This search looks for the biaxial strain in the (100) plane at which Zr2TaNbSi4 (P2/m) reaches a strain normal to the plane of 2.858 %, within 0.300 %. I ran the calculations with PBEsol in VASP. I can only run calculations at the following settings: -2, -1, +1 and +2 %.

At -1 %, the first result was 1.463 %.

At this point the result is too low. I know that a crystal that is stretched in a plane usually gets thinner across it, so the next setting to try is -2 %. It gave 2.836 %.

The result lies within the tolerance of the target, so no further runs are needed.